Goal: find the pressure at which Si3N4 (I-43d) has a minimum direct gap of 4.128 eV (±0.005 eV). All runs used vdW-DF-cx in SIESTA. Runs are only available at 0, 2, 4, 6 and 8 GPa.

At 0 GPa the result is 4.076 eV.
4 GPa comes next, because the first run sat at the limit of the settings and fell short, leaving only one side. It gives 4.127 eV.
This is within the tolerance, and the search is done.